The question addressed is which biaxial strain in the (11-20) plane brings the maximum zone-centre phonon frequency without LO shift of MgO (P6_3/mmc) to 638.8 cm⁻¹, within 2.0 cm⁻¹. Answers are obtained from rigid-ion Morse calculations carried out in LAMMPS. Within this study, a crystal can be evaluated at -2.4, -1.6, -0.8 and 0 % only.

Starting at 0 %, one obtains 615.6 cm⁻¹. The first run used the extreme setting, and the value it gave is too low. Only settings on one side of the range remain, so −0.8 % is tried next. It gives 626.5 cm⁻¹.

A linear estimate from the two latest runs gives approximately −1.70 %. The nearest available setting is −1.6 %, where the result is 638.7 cm⁻¹. This agrees with the target of 638.8 cm⁻¹ within the tolerance, and the search ends after three runs.